### Setting the transverse strain of Al4SbAs3 (P-43m) through the choice of strain along [001] under uniaxial stress

Using GPAW 26.7.0 with PBE, we change the strain along [001] under uniaxial stress for Al4SbAs3 (P-43m) until its transverse strain lies within 0.100 % of -0.429 %. Only -3, -1.5, +1.5 and +3 % are available as settings for the runs.

The first run, at +3 %, gives -0.915 %. The value so far is too low. Since a crystal that is stretched in one direction usually shrinks across it, the next setting is +1.5 %, which gives -0.472 %. The result is close enough to -0.429 %, and the search ends here.